This section identifies which of 10 crystals of the CsCl type reaches a density of 3.96 g/cm³ to within 0.20 g/cm³. Each candidate is calculated in turn with PBE in the unnamed code.

Below, each candidate is listed with its known mean atomic mass.

| candidate | mean atomic mass (u) |
|---|---|
| CaHg | 120.3 |
| CrI | 89.4 |
| BeCd | 60.7 |
| InSe | 96.9 |
| ZnSe | 72.2 |
| NaAl | 25.0 |
| ScW | 114.4 |
| TaF | 100.0 |
| CaTa | 110.5 |
| MoSe | 87.5 |

For crystals of the CsCl type, earlier results indicate that the density is mostly higher where the mean atomic mass is higher. This trend guides the search.

1. We start with ScW, which gives 10.27 g/cm³.
2. The value is too high. We therefore turn to BeCd, whose mean atomic mass is lower at 60.7 u, and obtain 6.74 g/cm³.
3. Since the result exceeds the target, the next candidate has a lower mean atomic mass. This is NaAl (25.0 u), which gives 1.76 g/cm³.

The search ended without a match. The results so far and the rule that guided the search place the wanted crystal at a mean atomic mass between 25.0 u and 60.7 u, but none of the untried candidates falls in that range. The closest value came from NaAl, at 1.76 g/cm³.